## Selection by formation energy among crystals of four elements

The 8 crystals of four elements are searched for a formation energy of −1.7492 eV/atom, within 0.0600 eV/atom, by calculating one candidate at a time with PBEsol in Quantum ESPRESSO 7.5.

The table gives the mean atomic mass, already known, for every candidate.

\begin{tabular}{lr}
\hline
candidate & mean atomic mass (u) \\
\hline
RbHfAgTe3 (P2\_1/m) & 126 \\
Ba2NiMoSe6 (Fm-3m) & 90 \\
AlIn3Cd2O8 (R-3m) & 52 \\
GaIn2AsN2 (Imm2) & 67 \\
Sc2CuAgCl8 (P-4) & 45 \\
TiCd2SnO6 (R3) & 49 \\
AlInAsP (I2\_12\_12\_1) & 62 \\
MgZn3Ge2O8 (R-3m) & 35 \\
\hline
\end{tabular}

Among crystals of four elements, those with a higher mean atomic mass have mostly had a higher formation energy in earlier results, and the choice of candidates follows this.

For Ba2NiMoSe6, the first candidate, the formation energy is −0.8307 eV/atom. Too high, hence a lower mean atomic mass. AlIn3Cd2O8, at 52 u, gives −1.7471 eV/atom. This crystal meets the target −1.7492 eV/atom within the tolerance and ends the search after two runs.